Goal: find the share of Ti replaced by Sn at which the lattice parameter c of BaSr2Ti3O9 (P-3m1) is 7.08 Å, give or take 0.01 Å. The calculations are done with rigid-ion Morse in LAMMPS 22 Jul 2025. The available settings are 0, 33.3, 66.7 and 100 %, and no others can be run.

The first run, at 66.7 %, gives 7.00 Å.

That is too low, and from one run we cannot tell which way to go, so the second run is at 100 %. It gives 7.08 Å. That lands within the tolerance, so we are done after two runs.